This search covers 15 crystals that contain indium. The goal is a band gap of 0.998 eV within 0.100 eV, and we calculate candidates one at a time using LDA in Quantum ESPRESSO. We took structures that had already been relaxed with PBEsol. The following table gives the known mean atomic mass of each candidate.

```json
[
  {"candidate": "Ga3In2P5", "structure": "R3m", "mean atomic mass (u)": 59},
  {"candidate": "In8Sb3As4N", "structure": "P3m1", "mean atomic mass (u)": 100},
  {"candidate": "AlInO3", "structure": "R3c", "mean atomic mass (u)": 38},
  {"candidate": "InAlN2", "structure": "Pmn2_1", "mean atomic mass (u)": 42},
  {"candidate": "ScAl2InN4", "structure": "P3m1", "mean atomic mass (u)": 34},
  {"candidate": "InAuO", "structure": "Cmme", "mean atomic mass (u)": 109},
  {"candidate": "ScAlInN3", "structure": "Cm", "mean atomic mass (u)": 38},
  {"candidate": "In2SbAs", "structure": "P-4m2", "mean atomic mass (u)": 107},
  {"candidate": "MgGaInO4", "structure": "Imma", "mean atomic mass (u)": 39},
  {"candidate": "K2NaInF6", "structure": "Fm-3m", "mean atomic mass (u)": 33},
  {"candidate": "In5BN6", "structure": "P3m1", "mean atomic mass (u)": 56},
  {"candidate": "GaInO3", "structure": "C2/m", "mean atomic mass (u)": 47},
  {"candidate": "InS", "structure": "Pnnm", "mean atomic mass (u)": 73},
  {"candidate": "Ga2In2GeTe5", "structure": "R3m", "mean atomic mass (u)": 108},
  {"candidate": "AlGaIn2N4", "structure": "I-4", "mean atomic mass (u)": 48}
]
```

In earlier results for crystals that contain indium, the ones whose mean atomic mass is higher mostly have a band gap that is smaller, so the mean atomic mass is a useful guide here.

The search begins with InS. Its band gap is 0.761 eV.

That is too low, so a crystal with a lower mean atomic mass is next: Ga3In2P5, whose mean atomic mass is 59 u. It gives 0.658 eV.

This time the rule of thumb did not hold: Ga3In2P5 took us further from the target. So the mean atomic mass is not all that matters here. The search goes on. With the result below the target, I go to a lower mean atomic mass and calculate AlGaIn2N4 (48 u). It gives 0.958 eV.

This crystal meets the requirement, which finishes the search after three runs.